This search targets a band gap of 2.69 eV (within 0.03 eV) for TiO2 (rutile), varying the thickness of a film with (001) faces. All runs use r2SCAN in the unnamed code. Runs can be performed at 5.8, 8.8, 11.7 and 14.6 Å, but not at any intermediate setting.

The first calculation, at 8.8 Å, yields 2.88 eV. That is above the target. A second run, at 14.6 Å, gives 2.60 eV and shows the direction. We narrow the range between 8.8 Å and 14.6 Å with a run at 11.7 Å, which gives 2.71 eV. The result falls within the tolerance, and no further runs are needed.

Here is the full list of runs, in the same order as they were made.

```
thickness (Å)  band gap (eV)
8.8                     2.88
14.6                    2.60
11.7                    2.71
```